Find, with PBEsol in VASP, the share of I replaced by H that gives KI (rock salt) a maximum zone-centre vibration frequency of 654 cm⁻¹ within 30 cm⁻¹. Runs can be made at 0, 25, 50, 75 and 100 % only.

The run at 75 % comes out at 428 cm⁻¹.

This is too low. To find the direction, a second run at 100 % gives 651 cm⁻¹. The target of 654 cm⁻¹ is met within the tolerance, and the search stops here.